r2SCAN calculations in GPAW are used to find the biaxial strain in the (0001) plane at which Si2GeSn (P3m1) has an in-plane stress of 4.443 GPa, to within 0.500 GPa. Only the settings -3, -1.5, +1.5 and +3 % are open for runs.

Starting at -3 %, the result is -5.774 GPa. The value so far is too low. Since more stretching needs more tensile stress, the next setting is +1.5 %, which gives 2.464 GPa.

From a linear estimate, the target lies at about +2.6 %. Running the nearest setting, +3 %: 4.564 GPa. This is within the tolerance, so the search ends.

The full set of runs follows, in order of execution.

| strain (%) | in-plane stress (GPa) |
|---|---|
| -3 | -5.774 |
| 1.5 | 2.464 |
| 3 | 4.564 |